The question is at which biaxial strain in the (0001) plane the density of SiGe4SnN8 (R3m) reaches 6.02 g/cm³, within 0.01 g/cm³. I approached it with revPBE calculations in the unnamed plane-wave code. It should be said that the calculations are restricted to -1, -0.5, 0, +0.5 and +1 %.

At 0 %, the calculation gives 6.12 g/cm³. At this point the result is too high. It is known that stretching a crystal usually lowers its density, so the search moves to +0.5 %. This gives 6.07 g/cm³. Drawing a straight line through the two most recent points puts the target near +1.00 %, so the next run is at +1 %, the closest setting available, and it yields 6.02 g/cm³. This meets the target within the tolerance. The search is complete after three runs.